**Locating a crystal with a chosen net spin moment per atom among crystals that contain iron**

We searched 11 crystals that contain iron for a net spin moment per atom of 0.477 μB (within 0.070 μB). The net spin moment per atom of each candidate was computed in turn with PBE in Quantum ESPRESSO.

Each candidate's density of states near the Fermi level is already available from earlier calculations, and we list these values here.

```
candidate  structure  DOS within 0.2 eV of the Fermi level (states/eV per atom)
Fe2SeI2O        P4mm                                                       0.96
Fe4Co3            R3                                                       0.98
Fe3Si          Fm-3m                                                       0.70
Al2FeRuO6       C2/m                                                       0.57
Fe2Pt           C2/m                                                       0.81
BaYFeCuO5       P4mm                                                       0.19
FeCo7           Fmmm                                                       1.06
K2FeCuBr6     P4/mmm                                                       0.48
FeCo2S4         C2/m                                                       0.42
Fe3Ni2          C2/m                                                       1.02
MnFeNi6        Fm-3m                                                       0.72
```

Earlier work on crystals that contain iron shows that their density of states near the Fermi level and net spin moment per atom mostly rise together: a higher density of states near the Fermi level tends to mean a larger net spin moment per atom. This informs our choice. We begin with Fe4Co3, whose net spin moment per atom comes out at 2.175 μB. The value lies above the target, so we move to FeCo2S4, whose lower density of states near the Fermi level of 0.42 states/eV per atom should help. It gives 0.271 μB. The last two results, joined by a straight line, suggest a density of states near the Fermi level of about 0.48 states/eV per atom. Among the remaining crystals, K2FeCuBr6 with 0.48 states/eV per atom is closest. Its result is 0.432 μB. This is close enough to 0.477 μB to satisfy the tolerance, and we take this crystal as the result.